This section identifies which of 11 crystals of three elements has a volume per atom of 18.8 Å³, within 0.3 Å³. The volume per atom is calculated for one candidate at a time with PBE+U in VASP.

The table below lists the candidates together with their known mean atomic mass.

```json
[
  {"candidate": "CrCu5F8", "structure": "R-3m", "mean atomic mass (u)": 37.27},
  {"candidate": "Mn7PbO12", "structure": "Im-3", "mean atomic mass (u)": 39.19},
  {"candidate": "Gd3Al8Rh3", "structure": "Immm", "mean atomic mass (u)": 71.17},
  {"candidate": "GdMnSb3", "structure": "Pbcm", "mean atomic mass (u)": 115.49},
  {"candidate": "EuIr9P5", "structure": "P6_3/mmc", "mean atomic mass (u)": 135.79},
  {"candidate": "Y3VO7", "structure": "C222_1", "mean atomic mass (u)": 39.06},
  {"candidate": "CoNiF5", "structure": "C2/c", "mean atomic mass (u)": 30.37},
  {"candidate": "Ca3FeF8", "structure": "Cmcm", "mean atomic mass (u)": 27.34},
  {"candidate": "Sr2Ni7F18", "structure": "P-1", "mean atomic mass (u)": 34.37},
  {"candidate": "NdMnO3", "structure": "Pnma", "mean atomic mass (u)": 49.44},
  {"candidate": "EuAl3Ru", "structure": "P4/mmm", "mean atomic mass (u)": 66.80}
]
```

The choice of candidates rests on a trend seen in earlier results for crystals of three elements, where a higher mean atomic mass mostly comes with a larger volume per atom. Calculated first, CrCu5F8 has a volume per atom of 14.0 Å³. This is too low, so a crystal with a higher mean atomic mass is taken next: Gd3Al8Rh3, whose mean atomic mass is 71.17 u. It gives 18.9 Å³. With its result inside the tolerance, this crystal is the one sought, and no further candidates are examined.